Which of 9 films that contain gallium has a band gap of 1.40 eV, within 0.07 eV? We calculate the band gap one candidate at a time with r2SCAN in the unnamed code.

The candidates and their mean nearest-neighbour distance, as found in earlier calculations, are these:

```
candidate	crystal structure	film	mean nearest-neighbour distance (Å)
GaBiTeO6(11-20)	P312	5.2 Å	1.891
InGaZnO4(11-20)	R3m	4.9 Å	1.931
GaAlSb2(110)	I-42d	13.0 Å	2.650
GaP(110)	zinc blende	15.4 Å	2.343
Ga2GeTe(110)	I-42d	8.4 Å	2.502
Al2GaIn2As5(11-20)	R3m	8.3 Å	2.489
NbGaO4(001)	P2/c	4.9 Å	1.855
GaInAsP(010)	Cm	6.2 Å	2.432
GaHgSbTe(11-20)	R3m	4.4 Å	2.640
```

Among films that contain gallium, a larger mean nearest-neighbour distance has mostly gone with a smaller band gap in earlier results, and this guides which candidate we try.

1. The first candidate is GaBiTeO6(11-20), with a band gap of 2.71 eV.
2. That result is too high, so a crystal with a larger mean nearest-neighbour distance comes next: GaInAsP(010), whose mean nearest-neighbour distance is 2.432 Å. It gives 1.27 eV.
3. Following a straight line through the last two points, we look for a mean nearest-neighbour distance near 2.383 Å. That leads to GaP(110) (2.343 Å), with a result of 1.38 eV.

This is the crystal we were looking for, so the search ends here.